We want a mean nearest-neighbour distance of 2.8237 Å for GeSnBi4Se8 (single layer), within 0.0010 Å. The setting to change is the biaxial strain in its plane. All runs are r2SCAN+D3(BJ) calculations in GPAW 26.7.0. We can only run the calculation at 0, +1, +2 and +4 %. No other settings are available.

We start at 0 %. The result is 2.8166 Å. From physics we know that stretching a crystal usually moves its atoms apart. The current value is too low, so we move to +2 %. The result is 2.8305 Å. Fit a straight line to the last two points. It predicts the target at about +1.0 %. So we try +1 %, which gives 2.8243 Å. This meets the target. The search is over after three runs.